The task is to set the share of I replaced by Br so that the band gap of CuI (zinc blende) is 3.49 eV, give or take 0.03 eV. We use PBE0 calculations in VASP 6.6.1. The crystal structures were relaxed with PBEsol before these calculations. The runs are limited to 0, 25, 50, 75 and 100 %.

The first run is at 50 %. It gives 3.10 eV. The value is too low. With only one run, we do not know which direction helps. We try 75 % next and get 3.02 eV. The direction of the last step was wrong. A run at 25 %, on the other side, gives 3.25 eV. The direction was right, but the step was too small. A run at 0 %, further along, gives 3.48 eV. This result is within the tolerance. The search took four runs in total.